# A search through crystals that contain zinc for a given minimum direct gap

There are 13 crystals that contain zinc to choose from. We look for one with a minimum direct gap of 7.05 eV, within 0.20 eV. The minimum direct gap is calculated with G0W0@PBEsol in VASP, one candidate at a time. Structure relaxation was done separately, with PBEsol.

For all candidates, the mean atomic mass is known in advance. It is listed below.

| candidate | structure | mean atomic mass (u) |
|---|---|---|
| ZnCd2F6 | P-3m1 | 44.91 |
| MgZn3O4 | P3m1 | 35.56 |
| MgZnO2 | P3m1 | 30.42 |
| Li2ZnGeO4 | C2/m | 26.99 |
| Mg2ZnO3 | I4/mmm | 27.00 |
| CdZnS2 | P3m1 | 60.48 |
| ZnS | zinc blende | 48.72 |
| MgZnCdSe3 | P3m1 | 73.17 |
| ZnF2 | rutile | 34.46 |
| ZnCO3 | R-3c | 25.08 |
| MgZnSe2 | R-3m | 61.91 |
| Zn2TeS | P3m1 | 72.60 |
| ZnO | P4_2/mnm | 40.69 |

Earlier results for crystals that contain zinc show a trend. Those with a higher mean atomic mass mostly have a smaller minimum direct gap. We use this to choose the next candidate.

First comes ZnO. The calculated minimum direct gap is 1.93 eV. We are below the target. Next is Li2ZnGeO4, with a lower mean atomic mass of 26.99 u. Its result is 5.16 eV. The result is below the target. The next candidate should have a lower mean atomic mass. We take ZnCO3, whose mean atomic mass is 25.08 u. It gives 7.19 eV. The tolerance is met. We have found the crystal we were looking for.